## Finding the strain along [100] under uniaxial stress that gives Ba2HfTiO6 (P4/mmm) the wanted density

This search looks for the strain along [100] under uniaxial stress that brings the density of Ba2HfTiO6 (P4/mmm) to 7.40 g/cm³, within 0.01 g/cm³, using PET-MAD-S 1.6 in UPET. Calculations are available at -3.6, -2.4, -1.2 and 0 % and at no other settings.

At 0 % the result is 7.26 g/cm³. Stretching a crystal usually lowers its density. With the current value too low, that points to -2.4 %, which gives 7.36 g/cm³. The last two runs give a linear estimate of about -3.4 %. Nearest available: -3.6 %, with 7.40 g/cm³. Close enough to 7.40 g/cm³, and the search stops here.